### Finding the biaxial strain in the (0001) plane at which Zn2PCl (P3m1) reached a chosen density

The task was to find the biaxial strain in the (0001) plane that brought the density of Zn2PCl (P3m1) to 3.70 g/cm³, within 0.01 g/cm³. Each run was a PBE+D3(BJ) calculation done in VASP. We could only run calculations at -0.75, 0, +0.75 and +1.5 %, so we limited the search to these settings.

At -0.75 %, the first calculation gave 3.74 g/cm³. At this point the value was too high. We knew that stretching a crystal usually lowers its density, so we chose +0.75 % as the next setting, on the side that this pointed to. It gave 3.66 g/cm³. A linear estimate from the last two runs put the target near 0.00 %. We used 0 %, the closest setting we could take, and obtained 3.70 g/cm³. Since this was close enough to the target of 3.70 g/cm³, no further runs were needed.